## A target bulk modulus among crystals of two elements

We look for a bulk modulus of 33.07 GPa, to within 7.00 GPa, among 12 crystals of two elements, calculating the candidates one by one with PBE in SIESTA. From earlier calculations, the volume per atom of each candidate is already known, and the table below lists these values.

```
candidate           volume per atom (Å³)
Ti2Al3 (R-3m)                      16.99
WAs (I4_1md)                       16.79
Si3Ge (P-4m2)                      21.57
RuSi (CsCl type)                   12.80
InSb (wurtzite)                    36.76
GeSe (rock salt)                   23.61
CuO (rock salt)                     9.57
Al3Cu (Cu3Au type)                 15.19
GePb (zinc blende)                 34.19
ScRu (CsCl type)                   16.59
BP (wurtzite)                      12.02
MgO (Pm-3n)                        15.23
```

Among crystals of two elements, a larger volume per atom has mostly gone together with a lower bulk modulus in earlier results. This helps us decide which candidate to try.

1. The first candidate is GeSe, and its bulk modulus comes out as 60.27 GPa.
2. That is too high, so next comes a crystal with a larger volume per atom: GePb, whose volume per atom is 34.19 Å³. It gives 36.71 GPa.

This crystal meets the target of 33.07 GPa within the tolerance, which ends the search after two runs.